The pressure is sought at which Ru (hcp) has a change in volume per atom of -1.6 % within 0.1 %. Each run is an EAM calculation in LAMMPS 22 Jul 2025. Calculations are available only at 4, 8, 12 and 16 GPa.

The search begins at 16 GPa, giving -1.9 %.
With the first run at an extreme setting giving too low a value, the search can continue on one side only. It continues with 12 GPa, which gives -1.6 %.
This meets the target within the tolerance, and no further runs are needed.